The question here is which of 10 crystals of space group P3m1 that contain silver has a Young's modulus of 199.5 GPa, within 6.0 GPa. I calculated the Young's modulus for one candidate at a time with PET-OMat-S in UPET 0.3.1.

The table below lists the mean nearest-neighbour distance of each candidate, taken from earlier calculations.

```
candidate   mean nearest-neighbour distance (Å)
CuAgAuSn                                  2.636
Ag2RhIr                                   2.720
Co2AgRh                                   2.521
Co5Ag6Au                                  2.636
Co10NiAg                                  2.457
Ni3CuAg2                                  2.564
CuAg2Sn                                   2.773
CoAgAu4Sn6                                2.764
CuAgRu                                    2.649
Co5Ag6Ir                                  2.620
```

Among crystals of space group P3m1 that contain silver, a larger mean nearest-neighbour distance has mostly gone with a lower Young's modulus in earlier results. This guided the choice of candidates.

I began with Ni3CuAg2, which gave 123.9 GPa.

To bring the value up, I chose Co10NiAg, whose mean nearest-neighbour distance is smaller at 2.457 Å. Its result was 199.4 GPa.

That places the crystal within the tolerance, and the search among the candidates ended there.